To find a crystal with a volume per atom of 10.57 Å³, within 0.20 Å³, among 9 crystals that contain oxygen, the candidates are calculated successively with PBE+D4 in the unnamed plane-wave code.

Known values of the mean atomic mass for all candidates are collected in the table below.

\begin{tabular}{lrr}
\hline
candidate & structure & mean atomic mass (u) \\
\hline
TiO2 & P4\_2/mnm & 27 \\
CdO & rock salt & 64 \\
Hf2Pd2Se2Br2O3 & P1 & 85 \\
TiO2 & I4\_1/amd & 27 \\
Cu2O & Pn-3m & 48 \\
CoO & R-3m & 37 \\
SiO2 & P4\_32\_12 & 20 \\
SnO2 & rutile & 50 \\
SnO & rock salt & 67 \\
\hline
\end{tabular}

Earlier results for crystals that contain oxygen show that those with a higher mean atomic mass mostly have a larger volume per atom, and this guides the choice of candidates.

SnO is calculated first and gives 16.33 Å³.

Being too high, this value points to a crystal with a lower mean atomic mass. TiO2 (P4_2/mnm), with 27 u, is calculated next and gives 10.45 Å³.

With this value, the crystal meets the target of 10.57 Å³ and the search is complete after two runs.